**Search among crystals of two elements for a crystal with a specified density**

To identify a crystal with a density of 3.15 g/cm³ (tolerance 0.30 g/cm³) among 10 crystals of two elements, SCAN calculations were run in VASP for one candidate at a time. The mean atomic mass was already known for every candidate and is listed below.

| candidate | structure | mean atomic mass (u) |
|---|---|---|
| NbMo | Cmmm | 94 |
| HfO2 | P4_2/mnm | 70 |
| Co2Ge | P6_3/mmc | 63 |
| TaC | WC type | 96 |
| B2O3 | Cmc2_1 | 14 |
| Li3Sb | Fm-3m | 36 |
| Al3Cu2 | P-3m1 | 42 |
| FePd3 | Cu3Au type | 94 |
| GaPb | R-3m | 138 |
| LaN | rock salt | 76 |

Earlier results for crystals of two elements showed that those with a higher mean atomic mass mostly had a higher density. This guided the choice of candidates.

The search began with Al3Cu2, which gave 4.84 g/cm³.

Since the value exceeded the target, the next candidate had a lower mean atomic mass. This was B2O3 (14 u), which gave 3.11 g/cm³.

This crystal was therefore the one sought, and the search ended.